For Bi2SeO2 (I4/mmm), runs with PBE in the unnamed plane-wave code were used to locate the share of Bi replaced by Sc that gives a lattice parameter a of 3.72 Å ± 0.02 Å. The search is restricted to the computed settings, namely 0, 25, 50, 75 and 100 %.

The search begins at 50 %, where the result is 3.81 Å.

Being too high, the result calls for a second run. With no direction known from one run, 75 % is chosen, giving 3.72 Å. The target is reached at 75 %, where the result is 3.72 Å, after two runs.